Search among crystals that contain niobium for a target formation energy

The aim was to find which of 10 crystals that contain niobium had a formation energy of −0.7285 eV/atom, within 0.1000 eV/atom. The formation energy was calculated for one candidate at a time with PBE in ABINIT 10.8.3. The candidates, with their volume per atom from earlier calculations, were as follows.

| candidate | structure | volume per atom (Å³) |
|---|---|---|
| MgNbO3 | cubic perovskite | 12.7 |
| NbP | NiAs type | 16.3 |
| KNbO3 | cubic perovskite | 13.0 |
| Y2TaNbO8 | C2 | 12.6 |
| ZrNbPb2O6 | Fm-3m | 14.2 |
| CsNbO3 | cubic perovskite | 14.2 |
| NbMo | CsCl type | 16.8 |
| YNbO4 | C2/c | 12.6 |
| Nb2SiAs | P6_3/mmc | 17.7 |
| NbAlO4 | Cmmm | 10.6 |

For crystals that contain niobium, a larger volume per atom had mostly gone with a higher formation energy in earlier results, and this was used to decide which candidate to try. NbAlO4 came first and gave a formation energy of −2.7303 eV/atom. The value was below the target. A larger volume per atom was needed, and ZrNbPb2O6, at 14.2 Å³, gave −2.1669 eV/atom. Being too low, the result pointed to a larger volume per atom. NbMo (16.8 Å³) was calculated next and gave −0.1277 eV/atom. A linear estimate from the last two results pointed to a volume per atom of about 16.0 Å³. The nearest remaining candidate was NbP (16.3 Å³), which gave −0.6845 eV/atom. This one fell within the tolerance and was taken as the result of the search for −0.7285 eV/atom.